There are 14 candidates, all of them films with (11-20) faces. We want one with a surface energy of 0.79 J/m², accurate to 0.10 J/m². The calculations use r2SCAN, run in the unnamed code. We already know the mean nearest-neighbour distance for every candidate from earlier calculations. They are collected in the following table.

```
candidate         crystal structure   film  mean nearest-neighbour distance (Å)
NbVC2(11-20)                  P-6m2  4.4 Å                                 2.00
MgZn3O4(11-20)                  R3m  8.1 Å                                 1.91
Al2GaAs2P(11-20)               P3m1  5.9 Å                                 2.39
AlGaPN(11-20)                   R3m  5.1 Å                                 1.91
AlGa4As5(11-20)                 R3m  6.0 Å                                 2.44
ScInSe2(11-20)                  R3m  3.8 Å                                 2.70
Si3Sn2Pb3(11-20)               P3m1  6.6 Å                                 2.67
BaHfAs2(11-20)                 R-3m  4.0 Å                                 2.76
RuMo(11-20)                 WC type  5.5 Å                                 2.57
In4AsP3(11-20)                 P3m1  6.3 Å                                 2.54
TiSiC2(11-20)                  P3m1  6.4 Å                                 1.88
InGaZnO4(11-20)                 R3m  6.6 Å                                 1.93
WN2(11-20)                    P-6m2  7.2 Å                                 1.59
Sn2SeS(11-20)                  R-3m  4.2 Å                                 2.66
```

Earlier results give us a guide for films with (11-20) faces. In them, the mean nearest-neighbour distance and the surface energy mostly move in opposite directions. So a larger mean nearest-neighbour distance points to a lower surface energy.

1. The search begins with WN2(11-20), which gives 3.74 J/m².
2. Too high. Next comes Sn2SeS(11-20), with a larger mean nearest-neighbour distance of 2.66 Å. It yields 0.09 J/m².
3. We draw a straight line through the last two results. It reaches the target near a mean nearest-neighbour distance of 2.45 Å. The closest candidate left is AlGa4As5(11-20) (2.44 Å), which gives 0.79 J/m².

The value matches the target within the tolerance. This crystal is the one sought, found after three runs.